Adjusting pressure to set the lattice parameter b of TiPtTe4 (P2/m)

For TiPtTe4 (P2/m), the pressure giving a lattice parameter b of 3.9324 Å, within 0.0010 Å, was sought. The runs used rev-vdW-DF2 in VASP 6.6.1. Runs were available for 0, 0.5, 1 and 1.5 GPa, and only for these.

The first run, at 1.5 GPa, gave 3.9235 Å. It is known that pressure usually shortens the lattice parameters. With the value too low, 0.5 GPa was chosen next and gave 3.9408 Å. A straight line through the last two runs reached the target at about 0.99 GPa. The nearest available setting was 1 GPa, which gave 3.9321 Å. That met the target: at 1 GPa, the result was 3.9321 Å, after three runs in all.